The formation energy is to be −2.040 eV/atom, within 0.060 eV/atom, for one of 11 crystals that contain bismuth. Candidates are calculated singly with TM, using VASP.

We begin with the volume per atom of each candidate, known from earlier calculations.

| candidate | structure | volume per atom (Å³) |
|---|---|---|
| Ge2Bi2O7 | Fd-3m | 12.1 |
| Pb2Bi2O7 | Fd-3m | 14.9 |
| SrBi2S6 | P-31m | 27.6 |
| Al2GaCd3Bi3Te3 | Cm | 32.9 |
| Al2GaBi2P | Imm2 | 27.2 |
| Si2Bi2O7 | Fd-3m | 11.0 |
| InNiBi | half-Heusler | 21.1 |
| In3BiP2 | I-4m2 | 29.1 |
| CdBiO3 | R3 | 14.5 |
| SrBiAsS6 | P312 | 25.4 |
| PtBi | NiAs type | 22.6 |

For crystals that contain bismuth, earlier results show the formation energy is mostly higher where the volume per atom is larger. That points the way.

First, Al2GaCd3Bi3Te3: −0.068 eV/atom.

The value is too high. Moving to a smaller volume per atom, Ge2Bi2O7 (12.1 Å³) gives −1.587 eV/atom.

Above target, so the next candidate has a smaller volume per atom. This is Si2Bi2O7, at 11.0 Å³, giving −1.999 eV/atom.

This is the crystal we were looking for, so the search ends here.